Question: which of 10 films with (110) faces has an ionisation energy of 5.644 eV, within 0.050 eV? The ionisation energy is calculated with r2SCAN in VASP, one candidate at a time.

The band gap of each candidate is known from earlier calculations. The table lists them.

```
candidate      crystal structure             film  band gap (eV)
AlAs(110)            zinc blende           18.1 Å            1.3
CdHgS2(110)               Pmn2_1           14.6 Å            1.2
AlSb(110)            zinc blende            6.6 Å            0.3
SiN2(110)                   Pa-3            4.7 Å            0.2
Si3Ge(110)                  Pmma  4.1 Å, H-capped            2.9
LiGe2N3(110)              Cmc2_1            9.6 Å            2.9
Ba2MgSO6(110)              Fm-3m            5.5 Å            2.0
Ca2AuBi(110)             Heusler            5.3 Å            0.4
Pb3TeSe2(110)               P2/m           11.4 Å            0.7
SnS2(110)                  I-42d            8.1 Å            2.0
```

The choice follows a trend seen in earlier results for films with (110) faces. There, a larger band gap mostly means a higher ionisation energy. Run 1 is SnS2(110). Its ionisation energy comes out as 6.775 eV. Above the target. A smaller band gap is needed, so Pb3TeSe2(110) comes next, with 0.7 eV. Its result is 4.814 eV. Linear estimate: a band gap of about 1.3 eV. Nearest remaining candidate: AlAs(110), with 1.3 eV. Result: 5.610 eV. This is the one that was looked for, with the target of 5.644 eV met.